Goal: find the biaxial strain in the (001) plane that gives Ba2SrTi3O9 (P4mm) a volume per atom of 12.902 Å³, to within 0.010 Å³. Method: PET-OMat-S+D3(BJ) in UPET. The available settings are 0, +0.8, +1.6 and +2.4 %. No other values can be run.

At 0 %, the first run gives 12.725 Å³. So far the value is too low. Physics helps here: stretching a crystal usually gives it more volume. The next run therefore uses +0.8 % and gives 12.805 Å³. The last two runs define a straight line. It meets the target at roughly +1.77 %. At +1.6 %, the nearest setting, we get 12.901 Å³. The result lies within the tolerance, so the search is over.